# Picking out a crystal of wanted minimum direct gap from crystals that contain sulfur

The goal is a minimum direct gap of 1.4 eV, within 0.1 eV, among 10 crystals that contain sulfur. Each candidate is calculated in turn, using LDA in CP2K. Earlier calculations give the formation energy of each candidate, listed below.

```
candidate,formation energy (eV/atom)
Zn3HgTe3S (Pmm2),-0.42
MgHgS2 (R3m),-0.85
YGaCu2S4 (I-4),-1.02
Cd5HgS6 (P3m1),-0.60
SbAsTe2S (R3m),-0.15
AlPS4 (P-42c),-0.70
Zn3Se2S (Imm2),-0.77
Mg5Te4S (R3m),-0.90
GaInS2 (P6_3mc),-0.67
NaGaSeS (R3m),-0.84
```

Among crystals that contain sulfur, a higher formation energy has mostly gone with a smaller minimum direct gap in earlier results, and the search uses this as a guide.

We start with GaInS2, which gives 0.9 eV.

The value lies below the target. Next is NaGaSeS, whose formation energy of -0.84 eV/atom is lower, and it gives 0.8 eV.

Against expectation, NaGaSeS took the value away from the target. Clearly more than formation energy matters here, and the search goes on. With the result too low, we turn to YGaCu2S4, which has a lower formation energy (-1.02 eV/atom). Result: 1.4 eV.

With this result, the crystal that was looked for is found after three runs.